### Search over biaxial strain in the (0001) plane for a target volume per atom in MgZn3O4 (P3m1)

Using VASP with PBE, we locate the biaxial strain in the (0001) plane at which MgZn3O4 (P3m1) reaches a volume per atom of 12.413 Å³ to within 0.010 Å³. The available settings are limited to -1, -0.5, 0, +0.5 and +1 %.

The search begins at -0.5 %, which gives 12.283 Å³. We know that stretching a crystal usually gives it more volume. As the present value is too low, the search continues with 0 % and obtains 12.346 Å³. The last two runs define a straight line that meets the target at about +0.53 %. We therefore calculate at +0.5 %, the nearest option, which gives 12.411 Å³. The search therefore ends after three runs, since the result falls within the tolerance.